**Searching among crystals that contain aluminium for a chosen shear modulus**

The task is to find, among 13 crystals that contain aluminium, a crystal with a shear modulus of 106.68 GPa, within 4.00 GPa. We calculate the shear modulus for one candidate after another, with PET-MAD-S 1.6 in UPET.

From earlier calculations, the formation energy of each candidate is already known. The values are listed below.

| candidate | formation energy (eV/atom) |
|---|---|
| Al2Ga4SbAs5 (Pm) | -0.425 |
| AlMoC (P31m) | -0.014 |
| YSc4AlIn2N8 (C2/m) | -1.443 |
| Al3GaInP5 (R3m) | -0.601 |
| Sc4AlN5 (R-3m) | -2.043 |
| Al3As2P (I-4m2) | -0.649 |
| Sc2AlRu3 (P-3m1) | -0.604 |
| Al3Ga3Sb2As2P2 (Pm) | -0.430 |
| Al3In2As2P3 (R3m) | -0.541 |
| AlCuAg (P3m1) | 0.006 |
| Al5In3Sb8 (P3m1) | -0.231 |
| AlGa2SbP2 (P3m1) | -0.427 |
| AlCuSn (Fmmm) | 0.119 |

For crystals that contain aluminium, earlier results suggest a simple trend: the formation energy and the shear modulus tend to move in opposite directions, so a higher formation energy mostly means a lower shear modulus. We let this trend guide the search.

Our starting candidate is AlGa2SbP2. Its shear modulus turns out to be 39.46 GPa.

That lies below the target, so we look for a lower formation energy. The choice is YSc4AlIn2N8, whose formation energy is -1.443 eV/atom, and the result is 120.96 GPa.

Since the value is too high, the next candidate should have a higher formation energy. We take Al3As2P, with -0.649 eV/atom, which gives 42.23 GPa.

At this point the search has found no crystal that fits. The wanted formation energy should lie between -1.443 eV/atom and -0.649 eV/atom, as the results and the guiding rule indicate, and no candidate left to try lies in that range. Across three runs, the closest value was 120.96 GPa, for YSc4AlIn2N8.